### Which of the crystals that contain osmium has the wanted density?

We want to find, among 9 crystals that contain osmium, a crystal with a density of 10.40 g/cm³, allowing 0.30 g/cm³ either way. The density is calculated one candidate after another with r2SCAN in VASP 6.6.1. Each candidate is listed below together with its mean atomic mass, which is known beforehand.

```
candidate                  mean atomic mass (u)
PdOs (CsCl type)                         148.32
LiOsF (P-6m2)                             72.06
Li3Os (Cu3Au type)                        52.76
LiOs (CsCl type)                          98.58
TiOs3 (Cu3Au type)                       154.64
Os2C3 (P-3m1)                             83.30
Pd3Os (Cu3Au type)                       127.37
LiOs (rock salt)                          98.58
ZrVOs3 (cubic perovskite)                142.57
```

To guide the choice, we use what earlier results for crystals that contain osmium show, namely that a higher mean atomic mass usually comes with a higher density.

For PdOs, our first candidate, the result is 16.91 g/cm³. Since the result is too high, we choose LiOsF, whose mean atomic mass of 72.06 u is lower. The calculation gives 9.78 g/cm³. A straight line through the last two results puts the target at a mean atomic mass of about 78.69 u. Of the candidates left, Os2C3 comes nearest with 83.30 u, and it gives 13.19 g/cm³. Having completed three runs, we can state the outcome of the exercise. The rule of the search, read against the results obtained, requires a mean atomic mass between 72.06 u and 83.30 u if the crystal is to reach 10.40 g/cm³. Since none of the remaining candidates has a mean atomic mass in that range, the search stops here without a match, the nearest result being 9.78 g/cm³ for LiOsF.